The aim was to find which of 10 crystals of four elements had a mean nearest-neighbour distance of 2.474 Å, within 0.030 Å. The mean nearest-neighbour distance was calculated for one candidate at a time with LDA in GPAW. For all candidates, the mean atomic mass was known beforehand:

```
candidate           mean atomic mass (u)
SrHfGa10Co2 (Pmmm)                 77.23
CaGeBH (P3m1)                      31.13
MgZnCdTe3 (P3m1)                   97.48
Cs2InBiF6 (Fm-3m)                  70.36
BeCdSeS (P3m1)                     58.11
AlBPN (P-6m2)                      20.69
In4TeSe2S (P3m1)                   97.11
GaB2As2P (P3m1)                    45.36
CrMoSe2C2 (P2/m)                   54.99
NaLaHf2O6 (Fm-3m)                  61.49
```

The choice of candidates followed a trend seen in earlier results for crystals of four elements: where the mean atomic mass was higher, the mean nearest-neighbour distance was mostly larger as well.

Candidate 1, CrMoSe2C2, gave a mean nearest-neighbour distance of 2.072 Å. Too low. A higher mean atomic mass was sought, and SrHfGa10Co2, at 77.23 u, gave 2.533 Å. A straight line through the two latest results set the target near a mean atomic mass of 74.38 u, so Cs2InBiF6, at 70.36 u, was calculated next. It gave 2.478 Å. It matched 2.474 Å within the tolerance, which identified it as the crystal looked for. The search took three runs.